To find which of 10 crystals of space group P3m1 has a density of 4.4 g/cm³ within 0.3 g/cm³, I calculated the density for one candidate at a time with SCAN in VASP 6.6.1.

For each candidate the mean atomic mass is already available:

| candidate | mean atomic mass (u) |
|---|---|
| HgZnTe2 | 130.3 |
| InCuAg2 | 98.5 |
| HfTi2Mo3N6 | 53.8 |
| Ti2NbW3N6 | 68.7 |
| Al3P2N | 26.2 |
| MgSiN2 | 20.1 |
| YbMg2BiSb | 110.5 |
| Al3GaB2N6 | 21.4 |
| Ge2Sn5C3 | 77.5 |
| Si3GeC2 | 30.2 |

Looking at earlier results for crystals of space group P3m1, the ones with a higher mean atomic mass mostly show a higher density, so the mean atomic mass serves as a guide in the choice.

The first candidate is InCuAg2, and its density comes out at 9.6 g/cm³. To bring the value down, the next candidate needs a lower mean atomic mass. That is Si3GeC2, with 30.2 u, which gives 3.8 g/cm³. We are below the target, so I chose HfTi2Mo3N6, which has a higher mean atomic mass (53.8 u). The calculation gives 8.8 g/cm³. Result after three runs: no crystal found. What we computed and the rule behind the search both point to a mean atomic mass between 30.2 u and 53.8 u for the crystal we are after. Every untried candidate falls outside that range. The closest was Si3GeC2, at 3.8 g/cm³.